The search described below seeks the strain along [100] under uniaxial stress at which Ta3VO10 (Pm) has a uniaxial stress of 2.623 GPa, within 0.600 GPa, with every run done with r2SCAN in VASP 6.6.1. Runs are available at -2, -1, +1 and +2 % and at no other settings, which means the setting in question can only be one of these.

The initial run is made at -1 % and gives -2.930 GPa. It is known that more stretching needs more tensile stress. With the current value too low, this pointed the search toward +2 %, and the run there gave 4.034 GPa. A straight line through the last two runs reaches the target at about +1.4 %, so the nearest available setting, +1 %, is taken next and gives 2.273 GPa. This lies within the tolerance, so the search ends here after three runs.